# Selecting from crystals that contain oxygen by band gap

The aim is to find, among 10 crystals that contain oxygen, one with a band gap of 8.412 eV (tolerance 0.100 eV). Candidates are calculated one by one using MVS in VASP 6.6.1. Geometry relaxation was done separately with HSE06, and the resulting structures were used as they stood. For reference, the mean atomic mass of every candidate is given below.

```
candidate           mean atomic mass (u)
LuVO4 (I4_1/a)                      48.3
MgTaVO6 (Cm)                        39.1
MgVSbO6 (Cm)                        32.6
Lu2VBiO8 (I-4)                      61.5
RbK2Nb3O9 (P3m1)                    39.1
LuBiO4 (I4_1/a)                     74.7
Ca2RuBiO6 (Fm-3m)                   48.6
BaCaGaRuO6 (F-43m)                  44.4
SrCaO2 (P-3m1)                      39.9
BeO (P4_2/mnm)                      12.5
```

Earlier results for crystals that contain oxygen show that those with a higher mean atomic mass mostly have a smaller band gap, and this guided the choice of candidates.

First candidate: Lu2VBiO8, 2.795 eV. The value is below the target, so BeO is chosen for its lower mean atomic mass of 12.5 u. Its result is 8.363 eV. The search ends with this crystal, whose result is within the tolerance.